## Finding the pressure that gives a target change in volume per atom for ReMoSe4 (P-6m2)

Target: change in volume per atom of ReMoSe4 (P-6m2) equal to -3.3 % within 0.3 %, varying pressure. Method r2SCAN+D3(BJ), code VASP. There are no runs outside 1.5, 3, 4.5 and 6 GPa, so intermediate settings cannot be checked.

At 6 GPa the result is -9.8 %. Result of the first run is too low, and it was taken at the outermost setting. The search therefore continues on the only side left, with 4.5 GPa, giving -8.1 %. A straight-line estimate through the last two runs gives about 0.3 GPa. Running the nearest setting, 1.5 GPa, yields -3.4 %. That is within the tolerance of the target, so the search stops here after three runs.